### Selection of sheets that contain bismuth by ionisation energy

The task is to identify which of 8 sheets that contain bismuth has an ionisation energy of 6.6 eV, within 0.1 eV. The ionisation energy is calculated for one candidate at a time with SCAN in VASP. All crystal structures had been relaxed with PBE+D3(BJ) before the present calculations were made. Earlier calculations provide the band gap for each candidate. These values are given in the following table.

```
candidate            form  band gap (eV)
BiSbTe3      single layer            0.9
Bi2Te2Se     single layer            1.0
Bi2Sb2Te3S3      2 layers            0.5
BiSbTe2Se    single layer            0.9
BiI3             2 layers            2.5
BiSbTeSe2        2 layers            0.7
MnBiSbTe4        2 layers            0.4
MnBi2Te4         2 layers            0.5
```

Among sheets that contain bismuth, a larger band gap has in earlier results mostly gone with a higher ionisation energy. The choice of candidates is guided accordingly.

A first calculation, for BiSbTe2Se, gives 5.2 eV. The result lies below the target, so BiI3 is taken next because of its larger band gap of 2.5 eV. It gives 6.6 eV. This crystal meets the target of 6.6 eV within the tolerance and is the one sought.